We look for a crystal with a Fermi velocity of 2.8 ×10⁵ m/s, give or take 0.2 ×10⁵ m/s, among 16 crystals that contain hafnium. Each candidate is calculated in turn with r2SCAN in VASP. The table below gives the volume per atom for each candidate, taken from earlier calculations.

| candidate | structure | volume per atom (Å³) |
|---|---|---|
| HfCrN2 | P4/mmm | 10.569 |
| Hf2GeC | Imm2 | 15.277 |
| ZrHfCN | P4/mmm | 12.250 |
| HfVC | P3m1 | 13.504 |
| ZrHfSiC | R3m | 15.829 |
| HfGeN2 | P4/mmm | 11.744 |
| HfNbC2 | R-3m | 11.785 |
| HfRuSi | half-Heusler | 18.013 |
| HfNbSiC | R3m | 14.787 |
| HfTaC2 | R-3m | 11.718 |
| Hf2Pd | antifluorite | 21.963 |
| ZrHfB2 | P4/mmm | 14.409 |
| HfCoSi | half-Heusler | 15.811 |
| Hf3Cu | Cu3Au type | 19.152 |
| HfWCN | R3m | 11.081 |
| HfAlC2 | P4/mmm | 11.389 |

In crystals that contain hafnium, as earlier results show, the Fermi velocity mostly decreases as the volume per atom becomes larger. This served as our guide in the search.

1. First we calculate HfAlC2 and obtain 4.4 ×10⁵ m/s.
2. Since the value is too high, the next choice is HfVC, with a larger volume per atom of 13.504 Å³. Its result is 2.7 ×10⁵ m/s.

This crystal is the one the search was after. Finding it took two runs in total.